## Selection of a crystal by minimum direct gap from crystals of four elements

To find which of 13 crystals of four elements reaches a minimum direct gap of 3.6 eV to within 0.1 eV, candidates were calculated in turn using r2SCAN+D3(BJ) as implemented in GPAW. The underlying structures are those obtained from an earlier relaxation with r2SCAN.

The table below gives the known mean atomic mass of every candidate.

| candidate | mean atomic mass (u) |
|---|---|
| ZnCdHgSe3 (P3m1) | 102.55 |
| Mg2AlAuTe4 (I-42m) | 97.87 |
| CsGeIBr2 (P4/mmm) | 98.45 |
| Cd4Te2SeS (P3m1) | 101.98 |
| KAgGeS3 (P2_1) | 52.63 |
| CdCu2SnTe4 (I-42m) | 108.58 |
| ZnAlAsS (R3m) | 49.84 |
| CsZnAs3O6 (R3) | 47.19 |
| MgZn2SeS2 (P3m1) | 49.69 |
| GeSnSeS3 (Ima2) | 61.08 |
| K2CaC2O6 (R-3m) | 21.66 |
| Rb2AgSbCl6 (Fm-3m) | 61.33 |
| Zn2Al3InO8 (R-3m) | 32.47 |

For crystals of four elements, earlier calculations indicate that the minimum direct gap is mostly smaller where the mean atomic mass is higher. The search made use of this.

The search begins with CsGeIBr2, which gives 0.6 eV.

Since the value falls short of the target, the next candidate is Zn2Al3InO8, whose mean atomic mass is lower at 32.47 u. Its result is 3.6 eV.

Its result meets the target of 3.6 eV within the tolerance, which identifies it as the crystal sought.